**Determination of the biaxial strain in the (100) plane required for a given mean nearest-neighbour distance of TaNb5P6 (Amm2)**

The question is at which biaxial strain in the (100) plane the mean nearest-neighbour distance of TaNb5P6 (Amm2) reaches 2.5039 Å, within 0.0008 Å. It is answered by calculations with LDA in SIESTA 5.4.2. At settings other than -3, -2, -1 and 0 %, no runs could be done.

The first run, at 0 %, gives 2.5098 Å. The current result is too high, and stretching a crystal usually moves its atoms apart. This fixes the side on which the next setting is chosen. At -2 % the calculation gives 2.4990 Å. Drawing a straight line through the two most recent results gives an estimate of about -1.1 %. At the nearest available setting, -1 %, the value is 2.5041 Å. With this value the tolerance is met, and the search is complete.